Calculations at the PBE level with GPAW were used to find the pressure for which the band gap of MgZrF6 (Fm-3m) equals 7.22 eV to within 0.03 eV. Only the settings 0, 5, 10 and 20 GPa could be sampled in the calculations.

The search was started at 0 GPa, where 6.56 eV was found. The first run was performed at an end of the range of settings and fell short of the target. The remaining candidates therefore lay on one side only, and the calculation was repeated with 10 GPa, giving 6.92 eV.

A straight line through the last two runs reaches the target at about 18.3 GPa. The nearest available setting, 20 GPa, gave 7.20 eV. This result agrees with the target within the tolerance, so that no further runs were required.